This search looks for the biaxial strain in the (100) plane that brings the in-plane stress of ZrHfAs4 (Pmn2_1) to -6.9 GPa, within 0.6 GPa, using MACE-MPA-0 in MACE. Possible settings: -3, -1.5, +1.5 and +3 % only.

Run one is at -1.5 % and gives -3.3 GPa. Next run: -3 %, chosen because the value is too high and more stretching needs more tensile stress. It gives -6.9 GPa. Close enough to -6.9 GPa, and the search stops here.